Searching crystals of space group Cm for a target band gap

Using HSE06 in VASP, we calculate the band gap of 15 crystals of space group Cm one at a time until one lies within 0.20 eV of 2.17 eV. The crystal structures were relaxed with r2SCAN before these calculations. For guidance we use the mean atomic mass, which is known for all candidates:

| candidate | mean atomic mass (u) |
|---|---|
| Ga8AsP7 | 53.1 |
| Ge2Bi2Te4S | 122.9 |
| Ga6SbAs2P3 | 65.2 |
| MgZnHg6Se2S6 | 102.7 |
| SnPb2Te2Se | 144.5 |
| GeSb2Te2S2 | 90.8 |
| GeBi2Te2S2 | 115.7 |
| Ga2SiGeO7 | 32.0 |
| In6Sb2As2PN | 93.9 |
| LaLu5Al2O12 | 63.0 |
| Cu4GeSnTe6 | 100.9 |
| GeAs2Te2S2 | 77.4 |
| Al5Ga3Sb3As5 | 67.7 |
| AlB3PN3 | 16.6 |
| Cu2HgSnSeS3 | 77.7 |

Earlier results for crystals of space group Cm show that those with a higher mean atomic mass mostly have a smaller band gap. This guides the choice of the next candidate.

The first candidate is Ge2Bi2Te4S. Its band gap comes out as 0.75 eV. The value is too low. GeSb2Te2S2, with a lower mean atomic mass of 90.8 u, comes next and gives 0.16 eV. GeSb2Te2S2 went the wrong way relative to the target. The mean atomic mass does not tell the whole story, so the search continues. Since the value is below the target, the next choice is Ga8AsP7, whose mean atomic mass is lower at 53.1 u. The result is 2.19 eV. The result for Ga8AsP7 is 2.19 eV. This meets the target, and the search is complete.